At which share of W replaced by Mo does the lattice parameter a of WO3 (P4/ncc) reach 5.209 Å, within 0.004 Å? Calculations with r2SCAN in the unnamed plane-wave code answer this. The accessible settings are limited to 0, 25, 50, 75 and 100 %.

Starting at 75 % gives 5.158 Å. The value is too low. With only one run, the direction is unknown, so 50 % is tried next and gives 5.178 Å. The last two runs, joined by a straight line, reach the target at about 11 %. The run at 0 %, the nearest setting, yields 5.221 Å. A straight line through the last two runs reaches the target at about 14 %. The nearest available setting, 25 %, gives 5.200 Å. No setting meets the tolerance. The target 5.209 Å lies between the results for 0 % and 25 %, but neither is close enough. The nearest is 25 %, with 5.200 Å. Linear interpolation reaches the target at about 14 %.